**Locating the biaxial strain in the (110) plane at which GaAlP2 (P-4m2) attains a given volume per atom**

This section reports on a search for the biaxial strain in the (110) plane at which GaAlP2 (P-4m2) attains a volume per atom of 20.275 Å³, with a tolerance of 0.030 Å³. All runs use PBEsol in Quantum ESPRESSO. The runs are restricted to 0, +1.2, +2.4 and +3.6 %, and no other settings are available.

The initial run was made at +2.4 % and produced 20.734 Å³.

It is established that stretching a crystal usually gives it more volume. Given that the value so far is too high, the next setting to examine is 0 %, and its result is 20.256 Å³.

The tolerance is met, and the search is accordingly closed.

If the runs are interpolated, 20.275 Å³ exactly is expected at approximately +0.10 %.